LDA calculations in CP2K locate the biaxial strain in the (0001) plane that gives CdGeP2 (R3m) an in-plane stress of -2.6 GPa, within 0.4 GPa. The setup permits calculations at -3, -1.5, +1.5 and +3 % and at no other settings.

The first run, at +3 %, gives 3.7 GPa. The current result is too high, and more stretching needs more tensile stress. The search therefore tries -1.5 % next and obtains -1.8 GPa. The direction is right and the step too small. A run further on, at -3 %, yields -3.8 GPa. This search ends without a qualifying setting. The neighbouring settings -3 % and -1.5 % bracket the target of -2.6 GPa, and neither falls within the tolerance. The closest result belongs to -1.5 %, at -1.8 GPa. Linear interpolation between the two results gives about -2.1 % for the target.

All runs described so far appear in the table below in the order they were made.

| strain (%) | in-plane stress (GPa) |
|---|---|
| 3 | 3.7 |
| -1.5 | -1.8 |
| -3 | -3.8 |